## Which pressure gives K3NaCu4Mo4N8 (I-4m2) the lattice parameter a we want?

The task is to find the pressure at which K3NaCu4Mo4N8 (I-4m2) has a lattice parameter a of 7.268 Å, within 0.004 Å. I use PBE in VASP for the calculations. For this exercise, runs are possible at 0, 1.5, 3 and 4.5 GPa only.

Starting at 0 GPa, I obtain 7.299 Å. With the value too high, I look at what we know: pressure usually shortens the lattice parameters. This points me to 1.5 GPa, and that run gives 7.271 Å. That is within the tolerance, which ends the search.